**Searching crystals of space group P2_1/m for a chosen maximum zone-centre phonon frequency without LO shift**

Which of 11 crystals of space group P2_1/m has a maximum zone-centre phonon frequency without LO shift of 876.90 cm⁻¹, within 30.00 cm⁻¹? We calculate the maximum zone-centre phonon frequency without LO shift for one candidate at a time with PET-MAD-S 1.6 in UPET.

The table below shows the volume per atom of each candidate, as found in earlier calculations.

| candidate | volume per atom (Å³) |
|---|---|
| WMoO6 | 14.08 |
| TiSnO3 | 14.64 |
| Si2GeSb4 | 32.80 |
| Ge2SnN4 | 13.74 |
| LaAsTe3 | 31.09 |
| In2CuSn | 22.23 |
| CuAu2Sn | 17.84 |
| SiGe2P4 | 22.99 |
| VMoGe4 | 15.32 |
| ZrTaSi2 | 16.20 |
| ZrHfSi2 | 17.31 |

Earlier results on crystals of space group P2_1/m show volume per atom and maximum zone-centre phonon frequency without LO shift moving in opposite directions in most cases. So a larger volume per atom points to a lower maximum zone-centre phonon frequency without LO shift. First comes ZrHfSi2, with a result of 402.92 cm⁻¹. That is too low. So we take a crystal with a smaller volume per atom: Ge2SnN4, at 13.74 Å³. It gives 893.44 cm⁻¹. That matches the target of 876.90 cm⁻¹. The search ends here.